**Which biaxial strain in the (10-10) plane gives Li2NbBiO6 (R3) the wanted minimum direct gap**

At which biaxial strain in the (10-10) plane does the minimum direct gap of Li2NbBiO6 (R3) reach 1.49 eV, within 0.01 eV? We answer this with PBE calculations in CP2K. Our setup supports runs at -2, -1, 0, +1 and +2 % only.

At +2 %, the first calculation yields 1.41 eV.

The opening run at the extreme setting falls short of the target. This leaves settings on one side only, and 0 % comes next, with a result of 1.57 eV.

A linear estimate from the last two runs puts the target near +1.0 %. We run at +1 %, the closest available setting, and obtain 1.49 eV.

The run at +1 % gives 1.49 eV, which meets the target of 1.49 eV. The search takes three runs.